**Which of the crystals with the zinc-blende structure meets a band gap target**

The search covers 11 crystals with the zinc-blende structure. Sought: a band gap of 2.408 eV within 0.100 eV, calculated with LAK in VASP, one candidate per run. All structures had been relaxed with PBEsol prior to the calculations.

Known in advance for all candidates: the mean atomic mass.

```
candidate,mean atomic mass (u)
GeC,42.3
AlN,20.5
AlP,29.0
CoGe,65.8
ZnS,48.7
AlSb,74.4
InAs,94.9
WN,98.9
SiGe,50.4
TiC,29.9
AlAs,51.0
```

Earlier results for crystals with the zinc-blende structure show that a higher mean atomic mass mostly goes with a smaller band gap. This guides the choice of the next candidate.

The first candidate, InAs, gives 0.610 eV.

Since the value is below the target, CoGe follows, with its lower mean atomic mass of 65.8 u. It gives 0.000 eV.

Contrary to the expected trend, CoGe ends up further from the target. The mean atomic mass does not account for everything. A lower mean atomic mass should raise the result. Candidate AlN (20.5 u) gives 4.373 eV.

The last two results, joined by a straight line, place the target near a mean atomic mass of 40.9 u. Of the remaining candidates, GeC (42.3 u) is closest. Result 2.377 eV.

This crystal is the one sought. Search complete.